This section describes a search among 14 films that contain oxygen for an electron affinity of 5.52 eV, allowing 0.10 eV. Candidates are calculated one at a time with LDA in Quantum ESPRESSO. The table below lists the band gap of each candidate, as known from earlier calculations.

```
candidate,crystal structure,film,band gap (eV)
CaHfO2F2(11-20),R3m,3.7 Å,4.6
YAlO3(11-20),P3m1,9.9 Å,2.8
SnO2(100),I4_1/amd,6.0 Å,1.3
LaTaO4(001),P2_1/c,7.6 Å,4.0
LaYO3(11-20),P-3m1,7.5 Å,2.7
GeO2(0001),P3_221,11.3 Å,3.0
NbAlO4(010),Cmmm,9.7 Å,1.4
MgGaInO4(11-20),R3m,6.6 Å,1.9
MgSiO3(10-11),R-3,11.7 Å,3.5
MgV2O6(110),C2/m,12.7 Å,2.5
Sr2MgWO6(100),I4/m,11.0 Å,1.9
ZrHfO4(100),Pmmn,3.5 Å,3.6
Bi2SeO2(101),I4/mmm,3.7 Å,1.7
LiAsO3(11-20),R-3,7.2 Å,2.7
```

The search is guided by a trend seen in earlier results for films that contain oxygen, namely that those with a larger band gap mostly have a smaller electron affinity.

For MgV2O6(110), the first candidate, the calculation yields 5.08 eV. Since the value is too low, we choose Sr2MgWO6(100), which has a smaller band gap of 1.9 eV. The calculation yields 3.90 eV. With Sr2MgWO6(100) the value moves away from the target, which shows that the band gap is not the only factor. We carry on with the search. Since the value is too low, we choose SnO2(100), which has a smaller band gap of 1.3 eV. The calculation yields 5.55 eV. This value lies within the tolerance of the target, so this crystal is the one we were looking for.